Which of 11 crystals that contain tin has a volume per atom of 17.092 Å³, within 0.400 Å³? We answer this by calculating candidates one by one with vdW-DF-cx in SIESTA 5.4.2. The candidates and their known mean atomic mass are these:

| candidate | mean atomic mass (u) |
|---|---|
| ZnCuAgSnS4 (I-4) | 60 |
| SiSn3C (R3m) | 79 |
| NbSiSnC (Pmm2) | 63 |
| In2Au3SnBi3 (P3m1) | 174 |
| Ni3AuSn4 (Pmma) | 106 |
| GeSnPb2 (P-4m2) | 151 |
| CaSn3O4 (Cm) | 58 |
| OsSnSe (Pmn2_1) | 129 |
| Sn5Te2S3 (R-3m) | 94 |
| NbGe2Sn (P-4m2) | 89 |
| SiGe2Sn (P-4m2) | 73 |

Since earlier results for crystals that contain tin show that a higher mean atomic mass mostly goes with a larger volume per atom, this trend serves as a guide in the search.

Starting with ZnCuAgSnS4, we obtain 21.549 Å³.

Since the result is too high, we move to CaSn3O4, whose mean atomic mass of 58 u is lower. Its result is 16.785 Å³.

The result agrees with 17.092 Å³ within the tolerance, so this is the crystal that was sought.